### Selecting among crystals of space group I-4 that contain oxygen by minimum direct gap

The search covers 10 crystals of space group I-4 that contain oxygen for a minimum direct gap of 5.36 eV ± 0.30 eV. Each candidate is calculated separately with mBJ in VASP 6.6.1. Geometries come from an earlier relaxation with PBEsol. The candidates, with their known mean atomic mass:

```
candidate   mean atomic mass (u)
AlNO4                      17.50
Hf2SiGeO8                  48.81
ZrHfGeSnO8                 49.09
BPO4                       17.63
LiGeBO4                    22.05
CuAuRe2O8                  63.41
Zr2SiGeO8                  34.26
YNbSi2O8                   30.50
GaNO4                      24.62
NaAuRe2O8                  60.03
```

Earlier results for crystals of space group I-4 that contain oxygen show that those with a higher mean atomic mass mostly have a smaller minimum direct gap. This guides the choice of the next candidate.

1. The search starts with LiGeBO4: minimum direct gap is 7.44 eV.
2. The value is too high. Zr2SiGeO8, whose mean atomic mass is higher at 34.26 u, gives 5.45 eV.

That meets the target within the tolerance. This crystal is the one sought, and the search ends here.